I want to find, among 13 films that contain nitrogen, one with a density of states near the Fermi level of 0.461 states/eV per atom within 0.010 states/eV per atom. Each candidate is calculated separately with r2SCAN in VASP 6.6.1. Earlier calculations give the mean nearest-neighbour distance of each candidate, as listed below.

```
candidate        crystal structure    film  mean nearest-neighbour distance (Å)
NbN(10-10)               NiAs type   5.0 Å                                2.127
Nb2Cr2CN(110)                 P4mm   8.6 Å                                2.043
HfTaN2(11-20)                P-6m2   9.0 Å                                2.131
Ti3MoN2(100)                  Imm2   4.1 Å                                2.038
Nb2VCN2(001)                I4/mmm  20.0 Å                                2.093
TaMoCN(11-20)                P-6m2   7.3 Å                                2.061
ZrTiCN(110)                 P4/mmm  11.2 Å                                2.160
Zr2NbCN2(010)                 Imm2   6.8 Å                                2.199
ZrHfN2(11-20)                P-6m2   7.9 Å                                2.156
Hf2CN(11-20)                  R-3m   6.4 Å                                2.135
HfTi4N5(010)                  Immm   4.3 Å                                2.079
Ta2NbCN2(010)                 Amm2  13.7 Å                                2.064
Hf2TiCN2(11-20)               P3m1   9.5 Å                                2.131
```

Earlier results for films that contain nitrogen show that those with a larger mean nearest-neighbour distance mostly have a lower density of states near the Fermi level. I use this to choose the next candidate. First I calculate Ta2NbCN2(010): 0.338 states/eV per atom. Too low. I move to a smaller mean nearest-neighbour distance and choose Ti3MoN2(100) (2.038 Å), which gives 0.794 states/eV per atom. The straight line through the last two results crosses the target at a mean nearest-neighbour distance of about 2.057 Å. I therefore calculate TaMoCN(11-20) (2.061 Å), which gives 0.462 states/eV per atom. This crystal meets the requirement, and the search ends.